Pd6Si2Ge (P-6): the biaxial strain in the (0001) plane that gives the wanted volume per atom

The aim is a volume per atom of 14.185 Å³ for Pd6Si2Ge (P-6), within 0.010 Å³. The biaxial strain in the (0001) plane required is searched for with PBEsol in CP2K. Calculations are available for -3, -1.5, 0, +1.5 and +3 % only.

At −1.5 %, the first run yields 14.285 Å³.

It is known that stretching a crystal usually gives it more volume. As the current value is too high, −3 % is run next and gives 14.189 Å³.

This is within the tolerance, and the search is ended.